Share of Se replaced by Te and the lattice parameter c of WSe2 (P6_3/mmc)

We seek the share of Se replaced by Te at which WSe2 (P6_3/mmc) has a lattice parameter c of 13.1804 Å, within 0.0500 Å. The answer comes from rVV10 calculations in the unnamed code. We can compute results at 0, 12.5, 62.5, 75 and 100 %, and at no other setting.

At 12.5 %, the first run yields 13.3783 Å.

This value is too high. With only one run, the direction is open. A second run at 0 % gives 13.1789 Å.

This is within the tolerance, and the search ends.

Interpolation between the runs puts an exact value of 13.1804 Å near 0.1 %.